Adjusting biaxial strain in the (001) plane to reach a specified volume per atom in Sr2ZrRuO6 (I4/m)

The aim is to find the biaxial strain in the (001) plane at which Sr2ZrRuO6 (I4/m) has a volume per atom of 12.28 Å³, within 0.04 Å³. Each run is an r2SCAN calculation in VASP. Only the settings -4.5, -3, -1.5 and 0 % are available for runs.

At 0 %, the result is 13.04 Å³. Stretching a crystal usually gives it more volume. With the value too high, −3 % is the next setting, and it yields 12.53 Å³. A straight line through the last two runs reaches the target at about −4.5 %. The nearest available setting is −4.5 %, which gives 12.28 Å³. This is within the tolerance, and the search ends after three runs.